This search asks which biaxial strain in the (001) plane gives TiO2 (I4_1/amd) a strain normal to the plane of -1.37 %, within 0.30 %. The calculations are done with PBEsol+U in Quantum ESPRESSO. Runs can be done at -2, -1, +1 and +2 %, but not at any setting in between or beyond.

Our starting point is -2 %, which gives 2.92 %. The value we have is too high, and we know that a crystal that is stretched in a plane usually gets thinner across it. That points us to +1 %. This run gives -1.28 %. That is close enough to the target of -1.37 %, so the search ends after two runs.